**Finding the biaxial strain in the (0001) plane at which Al2O3 (R-3c) reaches the wanted minimum direct gap**

Goal: the biaxial strain in the (0001) plane at which the minimum direct gap of Al2O3 (R-3c) reaches 5.37 eV, within 0.04 eV. Calculations with PBE in FLEUR answer this. Before these calculations, all structures had been relaxed with PBEsol. The available settings are limited to 0, +0.8, +1.6 and +2.4 %.

Starting at +1.6 % gives 5.61 eV. Too high. One point gives no direction, so the second run is at 0 %, giving 6.09 eV. By a straight line through the last two points, the target lies near +2.40 %. At +2.4 %, the closest available, the result is 5.37 eV. This is within tolerance of the target, so the search ends.